### Dependence of the energy above the undeformed crystal of GaSb (zinc blende) on shear strain ε_xy

For GaSb (zinc blende), the shear strain ε_xy yielding an energy above the undeformed crystal of 1.3 meV/atom to within 0.3 meV/atom is sought. r2SCAN calculations with the unnamed code are used for this purpose. Only the settings +0.86, +1.14, +1.43, +1.71 and +2 % were accessible to the calculations.

An initial run at +1.71 % yields 4.6 meV/atom. The value obtained so far was too high. Since the energy rises as the crystal is deformed further, the search was moved to +1.43 %, where 3.2 meV/atom was obtained.

The direction is confirmed but the distance is too short, so the next run is placed at +1.14 %. It results in 2.0 meV/atom. The previous step brought the value closer to the target without reaching it. Continuing to +0.86 % gives 1.2 meV/atom. The tolerance is therefore satisfied, and the search was completed after four runs.